**Crystals of space group I-4 that contain phosphorus with a prescribed maximum zone-centre phonon frequency without LO shift**

Calculations with r2SCAN in the unnamed code, done one candidate at a time, are used to find which of 8 crystals of space group I-4 that contain phosphorus has a maximum zone-centre phonon frequency without LO shift of 416 cm⁻¹ within 30 cm⁻¹.

The table lists the bulk modulus for each candidate, known from earlier calculations.

```
candidate,bulk modulus (GPa)
GaPO4,26
In5AsP4,66
Al5AsP4,88
AuPS4,26
BPO4,64
InPS4,22
Ga5AsP4,85
AlPO4,21
```

In earlier results for crystals of space group I-4 that contain phosphorus, crystals whose bulk modulus is higher mostly had a lower maximum zone-centre phonon frequency without LO shift. The search follows this rule within the family.

1. The search opens with InPS4, whose maximum zone-centre phonon frequency without LO shift comes out as 547 cm⁻¹.
2. Since the result exceeds the target, AuPS4 follows, its bulk modulus being higher at 26 GPa. The result is 521 cm⁻¹.
3. Too high a value calls for a higher bulk modulus. The candidate BPO4, with 64 GPa, is calculated next and gives 1128 cm⁻¹.
4. Contrary to the rule of thumb, BPO4 lands further from the target. Other factors besides bulk modulus play a part. With the result too high, Ga5AsP4 is chosen for its higher bulk modulus of 85 GPa. It returns 389 cm⁻¹.

That value meets the target of 416 cm⁻¹, so this crystal is the one looked for.